### On the pressure required for a given maximum zone-centre phonon frequency without LO shift of ZrGeO4 (Cmmm)

For ZrGeO4 (Cmmm), the pressure is sought at which the maximum zone-centre phonon frequency without LO shift equals 805.55 cm⁻¹ within a tolerance of 2.00 cm⁻¹. The calculations are done with PBEsol in Quantum ESPRESSO 7.5. Calculations can be carried out only at the following settings: 0, 1.5, 3, 4.5 and 6 GPa.

A first run is made at 0 GPa. It gives 781.28 cm⁻¹. The first run, at the extreme setting, gave a value that was too low, which leaves only one direction open. The run at 1.5 GPa comes next and yields 789.71 cm⁻¹.

The straight line through the two most recent results meets the target at roughly 4.3 GPa. At 4.5 GPa, the nearest setting available, the result is 806.07 cm⁻¹. The result agrees with the target of 805.55 cm⁻¹ within the tolerance, so the search is complete after three runs.